### Matching a wanted density of states near the Fermi level within a set of crystals that contain tantalum

We want to find, among 11 crystals that contain tantalum, a crystal whose density of states near the Fermi level is 0.713 states/eV per atom, allowing 0.020 states/eV per atom. The density of states near the Fermi level is calculated for one candidate after another with rev-vdW-DF2 in CP2K 2026.2. For the structures themselves we relied on a previous relaxation with r2SCAN. Each candidate's mean atomic mass is known in advance. Here they are.

```
candidate	mean atomic mass (u)
ZrTaNb2N4 (P3m1)	64.3
HfTaNb2N4 (P3m1)	75.2
TaAl2 (P6_422)	78.3
MgTaInC (P-6m2)	83.0
ZrTa2C3 (Immm)	81.5
Ta2CN (Cmc2_1)	97.0
TaNb2Ru2W (P4mm)	125.5
TaNb3B4 (Pm-3m)	62.9
TiTa2C3 (P-3m1)	74.3
TaRu (R-3m)	141.0
ZrTaSiGe (Pmmm)	93.2
```

Among crystals that contain tantalum, a higher mean atomic mass has mostly gone with a higher density of states near the Fermi level in earlier results. We use this to decide which candidate to try. The search begins with TaRu, whose density of states near the Fermi level turns out to be 1.065 states/eV per atom. We are above the target, so we move to a lower mean atomic mass and take Ta2CN (97.0 u). The result is 0.518 states/eV per atom. A straight line through the last two results puts the target at a mean atomic mass of about 112.7 u. Of the remaining candidates, TaNb2Ru2W comes nearest (125.5 u), and it gives 0.850 states/eV per atom. Here the search comes to an end, and without a result. What the computations and the guiding rule tell us is that the mean atomic mass of the wanted crystal lies between 97.0 u and 125.5 u. None of the candidates still untried sits in that range. For reference, the closest we got was 0.850 states/eV per atom, for TaNb2Ru2W, across three runs in total.